You wanted to know what share of Hf replaced by Zr brings the lattice parameter a of HfB2 (P6/mmm) to 3.144 Å, give or take 0.001 Å. I ran PBE calculations in ABINIT to find out. I should mention that I'm limited to 0, 33.3, 66.7 and 100 %, and runs at any other setting aren't possible.

The first run, at 100 %, gave 3.171 Å. The first run used a setting at one end of the range, and its result was too high. That leaves only the settings on one side, so I tried 33.3 % next, which gave 3.153 Å. The last step helped but fell short, so the next run went further, to 0 %. The result was 3.144 Å. That falls within the tolerance, so no further runs were needed.